# In-plane stress of W2N (P-31m) as a function of biaxial strain in the (0001) plane

Task: find the biaxial strain in the (0001) plane at which W2N (P-31m) has an in-plane stress of 2.79 GPa, within 0.60 GPa. The runs use PET-OMat-S in UPET. Runs are possible only at -2, -1, +1 and +2 %.

Start at -2 %. The result is -7.32 GPa. The current value is too low. Physics tells us that more stretching needs more tensile stress. This points to -1 %, which gives -3.23 GPa. A straight line through the last two runs reaches the target at about +0.5 %. The nearest available setting is +1 %. It gives 2.71 GPa. This is within the tolerance of the target value. We stop here after three runs.